A target Debye temperature among crystals of space group C2 that contain tellurium

We now seek, among 12 crystals of space group C2 that contain tellurium, a crystal with a Debye temperature of 150 K, allowing 4 K. The Debye temperature is obtained with PET-OMat-S in UPET 0.3.1 for one candidate after another.

We begin from the mean nearest-neighbour distance of the candidates, available from earlier calculations and listed below.

| candidate | mean nearest-neighbour distance (Å) |
|---|---|
| AlInCdTe2S2 | 2.4690 |
| ScAlCdTe2S2 | 2.4565 |
| Cu6TeSCl2 | 2.3138 |
| Mg2Cd2TeSe3 | 2.6484 |
| AlGa2In5Te8 | 2.8259 |
| Cu2B2Te3S | 2.1691 |
| BeCu2GeTe2Se2 | 2.3878 |
| Al2Cu2Te3S | 2.4272 |
| Zn3Cd4HgTe8 | 2.7402 |
| In2Cu2Te3S | 2.4877 |
| ZnHg2Te3 | 2.7100 |
| Mg4Hg2Te4SeS | 2.6906 |

Among crystals of space group C2 that contain tellurium, a larger mean nearest-neighbour distance has mostly gone together with a lower Debye temperature in earlier results, and the search makes use of this. We begin with Zn3Cd4HgTe8 and obtain 173 K. The result lies above the target. We therefore turn to a crystal with a larger mean nearest-neighbour distance, namely AlGa2In5Te8 (2.8259 Å), and obtain 152 K. Its result lies within the tolerance of the target, so this is the crystal sought, found after two runs.